**Finding the pressure at which AlF3 (R-3c) reaches a target minimum direct gap**

Using VASP with rev-vdW-DF2, we search for the pressure that gives AlF3 (R-3c) a minimum direct gap of 8.574 eV, accepting any result within 0.060 eV of this value. The structures used here were not relaxed in the present calculations but had previously been relaxed with PBEsol. The setup permits computations at 0, 2.5, 5 and 10 GPa, and no further settings are included in the series.

A first calculation at 0 GPa gives a value of 7.774 eV. With the first run placed at the outermost setting and its result below the target, every remaining candidate lies on one side. The next step is 5 GPa, and it gives 8.389 eV. Moving on in the same direction, as the last step did not go far enough, we calculate at 10 GPa and obtain 8.695 eV. No available setting meets the tolerance. The target of 8.574 eV lies between the results for the neighbouring settings 5 GPa and 10 GPa, but neither comes close enough. The closer of the two is 10 GPa, with 8.695 eV, and a straight line between the two results reaches the target at about 8.0 GPa.